Here's the question. We have 11 films that contain indium. Which one has a surface energy of 0.462 J/m², within 0.030 J/m²? We calculate the surface energy with PBE in the unnamed plane-wave code, one candidate at a time.

Here is what earlier calculations give for the mean nearest-neighbour distance of each candidate.

| candidate | crystal structure | film | mean nearest-neighbour distance (Å) |
|---|---|---|---|
| AlInBiAs(11-20) | R3m | 20.1 Å | 2.60 |
| Sc3GaIn2N6(100) | C2/m | 14.5 Å | 2.16 |
| Ga3InSb2As2(11-20) | P3m1 | 4.3 Å | 2.51 |
| AlGaIn2Sb4(010) | Cm | 6.8 Å | 2.74 |
| Al2Ga2InAs2P3(010) | Cm | 6.0 Å | 2.41 |
| In4CuAg(100) | I422 | 6.9 Å | 2.79 |
| LaInCu2O4(010) | C2/m | 7.3 Å | 1.92 |
| GaInO3(0001) | R-3 | 19.1 Å | 2.01 |
| MgIn5(10-10) | P-62m | 20.2 Å | 3.23 |
| InAs(110) | zinc blende | 19.6 Å | 2.67 |
| GaIn2Sb2As(010) | Cm | 4.5 Å | 2.59 |

For films that contain indium, a larger mean nearest-neighbour distance mostly goes with a lower surface energy. That is what earlier results show. So it guides our choice.

We start with Al2Ga2InAs2P3(010). Its surface energy comes out at 0.716 J/m². The value is too high, so we move to a larger mean nearest-neighbour distance. We take InAs(110) (2.67 Å) and get 0.455 J/m². That matches 0.462 J/m². This is the one. It took two runs.